### Locating a required formation energy among crystals of space group P2_1/m

Aim: to find which of 10 crystals of space group P2_1/m has a formation energy of -1.23 eV/atom, within 0.10 eV/atom. The formation energy is calculated with vdW-DF-cx in SIESTA, one candidate at a time.

For each candidate, the volume per atom is already available from previous calculations, as follows.

| candidate | volume per atom (Å³) |
|---|---|
| NiPdGe2 | 14.936 |
| Na2NiO2 | 12.334 |
| TaNbO5 | 13.941 |
| Y2O3 | 13.600 |
| MoO3 | 12.691 |
| Ge2SeS | 22.354 |
| TaVO5 | 12.912 |
| NiIrGe2 | 14.820 |
| NiPtGe2 | 15.108 |
| CdSnO2 | 17.065 |

Earlier results for crystals of space group P2_1/m show that those with a larger volume per atom mostly have a higher formation energy. This guides the choice of candidates. The search starts with Ge2SeS, which gives -0.36 eV/atom. Too high. Moving to a smaller volume per atom, the search takes CdSnO2, whose volume per atom is 17.065 Å³, and obtains -1.18 eV/atom. That identifies the crystal in question, and the search stops here.